# InP (wurtzite): solving for the shear strain between [11-20] and [0001] that yields a given minimum direct gap

Goal of this workflow: a minimum direct gap of 0.524 eV (within 0.004 eV) for InP (wurtzite), reached by adjusting the shear strain between [11-20] and [0001]. Each run is a PBEsol calculation in FLEUR. Structure relaxation was done in an earlier step, using HSE06. Calculations are possible at 0, +1.5, +3 and +4.5 %, and at no other settings.

At 0 %, the first calculation comes out at 0.570 eV. With the first run at the end of the range already too high, every remaining candidate lies on one side. The workflow picks +1.5 % and obtains 0.555 eV.

Going by a straight line through the two latest results, the target should be at roughly +4.6 %. So we take +4.5 %, the nearest available, and obtain 0.486 eV. Drawing a straight line through the last two points puts the target near +2.8 %. We run at +3 %, the closest setting we can use, and get 0.524 eV. This meets the target within the tolerance. The search took four runs in total.